Screening mercury-doped crystals for a target change in volume per atom

The change in volume per atom of 14 mercury-doped crystals is to be calculated with MACE-MPA-0+D3(BJ) in MACE 0.3.16, one candidate at a time, until one meets 1.68 % within 0.20 %.

Earlier calculations provide the distance to the site's neighbours for every candidate, as summarised below.

```json
[
  {"candidate": "Cu2AgPS4", "crystal structure": "I-42m", "defect": "Hg-doped, cell of 32 atoms", "mean distance to neighbours (Å)": 2.539},
  {"candidate": "LiGaS2", "crystal structure": "R3m", "defect": "Hg-doped, cell of 28 atoms", "mean distance to neighbours (Å)": 2.556},
  {"candidate": "GaS", "crystal structure": "P6_3/mmc", "defect": "Hg-doped, cell of 32 atoms", "mean distance to neighbours (Å)": 2.556},
  {"candidate": "AlAgS2", "crystal structure": "P3m1", "defect": "Hg-doped, cell of 36 atoms", "mean distance to neighbours (Å)": 2.803},
  {"candidate": "ZnCd7Se8", "crystal structure": "P3m1", "defect": "Hg-doped, cell of 48 atoms", "mean distance to neighbours (Å)": 2.670},
  {"candidate": "InAlN2", "crystal structure": "I-42d", "defect": "Hg-doped, cell of 40 atoms", "mean distance to neighbours (Å)": 2.231},
  {"candidate": "GaInSe2", "crystal structure": "P-6m2", "defect": "Hg-doped, cell of 32 atoms", "mean distance to neighbours (Å)": 2.732},
  {"candidate": "Al4TeSeS2", "crystal structure": "P3m1", "defect": "Hg-doped, cell of 32 atoms", "mean distance to neighbours (Å)": 2.682},
  {"candidate": "ZnAl2O4", "crystal structure": "spinel", "defect": "Hg-doped, cell of 28 atoms", "mean distance to neighbours (Å)": 2.230},
  {"candidate": "Ga5InN6", "crystal structure": "P3m1", "defect": "Hg-doped, cell of 36 atoms", "mean distance to neighbours (Å)": 2.255},
  {"candidate": "GaIn3Te2Se2", "crystal structure": "P3m1", "defect": "Hg-doped, cell of 32 atoms", "mean distance to neighbours (Å)": 2.839},
  {"candidate": "GaAlAs2", "crystal structure": "P3m1", "defect": "Hg-doped, cell of 36 atoms", "mean distance to neighbours (Å)": 2.614},
  {"candidate": "GaSe", "crystal structure": "P-6m2", "defect": "Hg-doped, +1% biaxial strain in the (0001) plane, cell of 32 atoms", "mean distance to neighbours (Å)": 2.645},
  {"candidate": "ScAlN2", "crystal structure": "R-3m", "defect": "Hg-doped, cell of 32 atoms", "mean distance to neighbours (Å)": 2.273}
]
```

For mercury-doped crystals, earlier results indicate that the change in volume per atom is mostly smaller where the distance to the site's neighbours is larger, and the search made use of this. For the first candidate, Hg-doped ScAlN2, the calculation gives 4.05 %. The value exceeds the target, so the next candidate has a larger distance to the site's neighbours. This is Hg-doped LiGaS2, with 2.556 Å, and it gives 1.79 %. This is the crystal that was sought, and the search ends here.